Task: among 9 crystals of space group P-1 that contain sulfur, find one with a bulk modulus of 46.2 GPa, within 1.0 GPa. The bulk modulus is calculated one candidate at a time with PET-OMat-S+D3(BJ) in UPET. Below, the formation energy of each candidate, taken from earlier calculations.

```json
[
  {"candidate": "Sb4As4Te6Se5S", "formation energy (eV/atom)": -0.1272},
  {"candidate": "NbSeSBr2", "formation energy (eV/atom)": -0.9755},
  {"candidate": "MnS2", "formation energy (eV/atom)": -0.6853},
  {"candidate": "Bi4Sb2Te3Se4S2", "formation energy (eV/atom)": -0.2800},
  {"candidate": "ZrHf2PtS8", "formation energy (eV/atom)": -1.3182},
  {"candidate": "Sb2As2Te3SeS2", "formation energy (eV/atom)": -0.1372},
  {"candidate": "H2C9S2Br2N2", "formation energy (eV/atom)": 0.0755},
  {"candidate": "As2Se3S11", "formation energy (eV/atom)": 0.1512},
  {"candidate": "Sn3Se2S4", "formation energy (eV/atom)": -0.4884}
]
```

Among crystals of space group P-1 that contain sulfur, those with a higher formation energy mostly have a lower bulk modulus, according to earlier results. The choice follows that.

Starting with H2C9S2Br2N2 gives 15.0 GPa. The last result is below the target, so the search moves to a lower formation energy. NbSeSBr2, with -0.9755 eV/atom, gives 27.4 GPa. Below target, so ZrHf2PtS8 is chosen for its lower formation energy of -1.3182 eV/atom. It yields 46.5 GPa. The search ends here, after three runs. This crystal is the one sought.